### Finding the right strain along [010] under uniaxial stress for a chosen volume per atom in AlGa2As3 (Imm2)

Calculations with PBEsol, run in VASP, are used here to find the strain along [010] under uniaxial stress that brings the volume per atom of AlGa2As3 (Imm2) to 22.901 Å³ within 0.020 Å³. The search is confined to 0, +1, +2 and +3 %, as these are the only settings at which runs can be made.

At 0 %, the starting point, the result is 22.770 Å³.

The result so far is too low, and physics points the way: stretching a crystal usually gives it more volume. Moving accordingly to +1 % gives 22.892 Å³. Close enough: the search is complete.